We want to find the share of W replaced by Fe at which CoNiW2 (Pmmm) has a lattice parameter c of 5.205 Å, give or take 0.020 Å. To get there, we run PBEsol in VASP. Keep in mind that the choices are 0, 25, 50, 75 and 100 %. We can't do a run at any other setting.

The first run, at 75 %, gives 5.008 Å. We're under the target. To see which way things go, we try 25 %, and that gives 5.165 Å. The last step went the right way but not far enough, so we go further, to 0 %. That gives 5.277 Å. We end up between 0 % and 25 %, two adjacent settings whose results straddle 5.205 Å. Neither is close enough. If we pick the nearer, that's 25 % at 5.165 Å, and a straight line between the two results crosses the target at around 16 %.